This section describes a search among 11 crystals of space group Cmmm for a volume per atom of 24.5 Å³, with a tolerance of 0.5 Å³. Calculations are performed with PBE in VASP 6.6.1, one candidate at a time.

For all candidates, the mean atomic mass is available in advance, as listed below.

| candidate | mean atomic mass (u) |
|---|---|
| In3PN2 | 67.24 |
| AlB2As3 | 45.56 |
| Nd2ScCl2 | 80.87 |
| Ca3As2 | 54.02 |
| LiSi2N2 | 18.22 |
| TiPbO4 | 53.18 |
| Zr2Ge | 85.03 |
| PbC | 109.61 |
| BeSn2S3 | 57.10 |
| RhC | 57.46 |
| Sm3H | 113.02 |

In earlier results for crystals of space group Cmmm, the volume per atom is mostly larger when the mean atomic mass is higher. The selection of candidates is based on this. The first candidate is BeSn2S3, for which a volume per atom of 22.3 Å³ is obtained. A higher mean atomic mass is sought in the next candidate because the last result lies below the target. This leads to In3PN2, with 67.24 u, which gives 18.8 Å³. The calculation of In3PN2 does not follow the rule of thumb, as the result moved away from the target. Other factors besides the mean atomic mass are thus involved, and the search continues. A higher mean atomic mass is sought in the next candidate because the last result lies below the target. This leads to Nd2ScCl2, with 80.87 u, which gives 24.5 Å³. This is within the tolerance around the target of 24.5 Å³, so this crystal is the one sought. The search is ended after three runs.